The biaxial strain in the (110) plane that gives Zn2TeS (P-4m2) a chosen density

The target is a density of 5.004 g/cm³ for Zn2TeS (P-4m2), within 0.005 g/cm³. The setting to vary is biaxial strain in the (110) plane. Each run uses PBE in VASP 6.6.1. The settings at which a calculation may be performed are restricted to -2.25, -1.5, -0.75 and 0 %.

The first run is at 0 %. It gives 4.897 g/cm³. So far the result was too low. It is known that stretching a crystal usually lowers its density. That pointed to -1.5 % as the next setting. The run gave 4.967 g/cm³. A linear estimate puts the target near -2.29 %. The nearest setting available is -2.25 %. There the result is 5.004 g/cm³. The target is 5.004 g/cm³, and this is within the tolerance. We stop here.